## The density of states near the Fermi level of crystals that contain hafnium: selecting a candidate with a desired value

Among 12 crystals that contain hafnium, a crystal is sought with a density of states near the Fermi level of 0.337 states/eV per atom, within a tolerance of 0.010 states/eV per atom. The density of states near the Fermi level of each candidate is calculated in turn with vdW-DF-cx, using SIESTA 5.4.2. Relaxation of the crystal structures was carried out in advance with PBEsol.

Each candidate is listed below with its mean atomic mass, which does not need to be calculated.

| candidate | structure | mean atomic mass (u) |
|---|---|---|
| Zr2HfN3 | Immm | 67 |
| Hf2TiCN2 | P3m1 | 74 |
| Hf5MoC4 | P-3m1 | 104 |
| Hf2TiN3 | P-3m1 | 74 |
| ZrHf3C2N2 | Pm | 85 |
| HfTi2N3 | P-3m1 | 53 |
| HfV | WC type | 115 |
| ZrHfC | R3m | 94 |
| Sr2HfNbO6 | P4/mmm | 54 |
| HfTiSi2 | Pmc2_1 | 71 |
| HfTaSi2 | P2_1/m | 104 |
| ZrHfSi2 | P2_1/m | 81 |

Previous results for crystals that contain hafnium indicate that the density of states near the Fermi level is mostly higher where the mean atomic mass is higher. This relation informs the selection.

For HfV, the first candidate, the calculation yields 1.389 states/eV per atom.

To lower the result, the search moves to a lower mean atomic mass, selecting HfTi2N3 (53 u). The value obtained is 0.341 states/eV per atom.

This crystal is therefore the one sought, and the search ends.